Finding the pressure at which SrCaO2 (R-3m) reaches a given maximum zone-centre phonon frequency without LO shift

The question was which pressure gave SrCaO2 (R-3m) a maximum zone-centre phonon frequency without LO shift of 472.21 cm⁻¹, within 1.00 cm⁻¹. It was answered with calculations using PBE in SIESTA. The set of settings at which runs could be made was restricted to 0, 2, 4 and 6 GPa.

A first calculation was made at 0 GPa. The result was 443.89 cm⁻¹. The first run sat at one end of the range of settings and fell short of the target. With settings left on one side only, 4 GPa was chosen next. It gave 465.18 cm⁻¹. From the last two runs, a linear estimate placed the target near 5.3 GPa. The nearest available setting, 6 GPa, gave 472.88 cm⁻¹. The run at 6 GPa gave 472.88 cm⁻¹, which met the target of 472.21 cm⁻¹. The search took three runs.

The runs are tabulated below in the order in which they were performed.

```
pressure (GPa)  max. phonon at Γ, no LO shift (cm⁻¹)
0                                             443.89
4                                             465.18
6                                             472.88
```